### Selecting from crystals that contain arsenic by mean nearest-neighbour distance

Which of 10 crystals that contain arsenic has a mean nearest-neighbour distance of 2.42 Å, within 0.04 Å? We calculate the mean nearest-neighbour distance one candidate at a time with PET-OMat-S+D3(BJ) in UPET 0.3.1. Here are the candidates together with their known mean atomic mass.

```
candidate,structure,mean atomic mass (u)
Na2La2AsCl5,I4/mmm,57.6
AlGaIn3AsP4,Cm,64.0
AlB3As4,Imm2,44.9
InBAsN,Amm2,53.6
Cd2Ge2AsP3,C2,67.2
Bi4SbAs3Te6Se6,Pm,121.1
Si3As3N,P6_3/m,46.1
AsPN2Cl4,Cm,34.5
CeAg2As2,P-3m1,101.1
Ga3As2N,I-4m2,62.2
```

In earlier results for crystals that contain arsenic, mean atomic mass and mean nearest-neighbour distance mostly rise together: a higher mean atomic mass tends to mean a larger mean nearest-neighbour distance.

1. The search begins with AlB3As4, which gives 2.01 Å.
2. Too low. We move to AlGaIn3AsP4, whose mean atomic mass is higher at 64.0 u, and get 2.43 Å.

That lies close enough to 2.42 Å, so this is the crystal the search was meant to find.